This search determines the biaxial strain in the (110) plane that gives BaSrHf2O6 (I-42m) a density of 8.242 g/cm³ within 0.020 g/cm³. Each run is a PET-OMAD-S calculation in UPET. The available settings are limited to -2, -1, 0, +1 and +2 %.

The initial run is at 0 %. It gives 8.109 g/cm³. The next run uses −1 % and gives 8.229 g/cm³. It was chosen because the value so far is too low and stretching a crystal usually lowers its density. The value falls inside the tolerance, which ends the search.